For TaWSe2S2 (P3m1), the mean nearest-neighbour distance depends on the biaxial strain in the (0001) plane. We look for the setting that gives 2.4719 Å, within 0.0010 Å, using PBE+D3(BJ) in VASP. The available settings are limited to -1.2, 0, +1.2 and +2.4 %. Other settings cannot be computed.

Our first run is at 0 %. It yields 2.4799 Å. Here the result is too high. Since stretching a crystal usually moves its atoms apart, we can tell where to look rather than guess. The next run uses -1.2 %, and it yields 2.4720 Å. The result lies within the tolerance, so no further runs are needed.